Here we search among crystals. There are 10 films that contain germanium to choose from. We want an electron affinity of 5.9 eV (within 0.1 eV). Each calculation uses the unnamed code with PBE and covers one candidate.

Before we start, here is the mean nearest-neighbour distance of each candidate, taken from earlier calculations.

<table>
<tr><th>candidate</th><th>crystal structure</th><th>film</th><th>mean nearest-neighbour distance (Å)</th></tr>
<tr><td>GeSn4C3(11-20)</td><td>R3m</td><td>7.5 Å</td><td>2.227</td></tr>
<tr><td>GePb4C3(11-20)</td><td>P3m1</td><td>7.9 Å</td><td>2.327</td></tr>
<tr><td>AuGe2SbTe5(11-20)</td><td>P3m1</td><td>4.3 Å</td><td>2.723</td></tr>
<tr><td>Ge2BiSbTe5(010)</td><td>Cm</td><td>12.3 Å</td><td>2.823</td></tr>
<tr><td>SiGe6C(11-20)</td><td>P3m1</td><td>7.7 Å</td><td>2.256</td></tr>
<tr><td>ZnGeP2(110)</td><td>I-42d</td><td>3.9 Å</td><td>2.274</td></tr>
<tr><td>MgZn3CdGeO6(10-10)</td><td>–</td><td>10 Å, Ge at the surface</td><td>1.977</td></tr>
<tr><td>Si3Ge2Sn2C3(11-20)</td><td>R3m</td><td>7.3 Å</td><td>2.046</td></tr>
<tr><td>GeO2(001)</td><td>C2/m</td><td>19.2 Å</td><td>1.819</td></tr>
<tr><td>Ag4GeCS6(010)</td><td>Cm</td><td>17.7 Å</td><td>2.134</td></tr>
</table>

Among films that contain germanium, a larger mean nearest-neighbour distance mostly goes with a smaller electron affinity. This guides our choice.

1. First up: ZnGeP2(110). We get an electron affinity of 4.4 eV.
2. Since the value is too low, a crystal with a smaller mean nearest-neighbour distance is chosen next. This is MgZn3CdGeO6(10-10), with 1.977 Å, and it gives 4.2 eV.
3. With MgZn3CdGeO6(10-10), we got further from the target, not closer. The rule of thumb failed here. Other factors matter besides the mean nearest-neighbour distance. The search continues. To bring the value up, the next candidate has a smaller mean nearest-neighbour distance: GeO2(001) (1.819 Å). The result is 5.9 eV.

This crystal meets the target, 5.9 eV, and we stop after three runs.